Question: at which strain along [0001] under uniaxial stress does the uniaxial stress of Pt6Si2Ge (P-6) reach 2.3 GPa, within 0.2 GPa? Calculations with PET-OMat-S in UPET are used to answer it. Only the following settings can be checked: -2, -1, +1 and +2 %.

Starting at −2 % yields −2.2 GPa.

At this stage the value is too low. Given that more stretching needs more tensile stress, +1 % is the setting to try. It returns 1.2 GPa.

Drawing a straight line through the last two results puts the target near +2.0 %. At +2 %, the nearest setting available, the result is 2.3 GPa.

Since this is within tolerance, the search ends after three runs.